# Finding the biaxial strain in the (001) plane that gives HfN (rock salt) a chosen strain normal to the plane

At which biaxial strain in the (001) plane does the strain normal to the plane of HfN (rock salt) come to -1.183 %, within 0.100 %? This is answered with LDA in SIESTA 5.4.2. Values can be obtained at -3, -1.5, +1.5 and +3 %, but not in between.

Starting at +1.5 %, the value is -0.522 %.

The result so far is too high. Since a crystal that is stretched in a plane usually gets thinner across it, the next setting is +3 %. It gives -1.127 %. That is within the tolerance, so no further run is needed.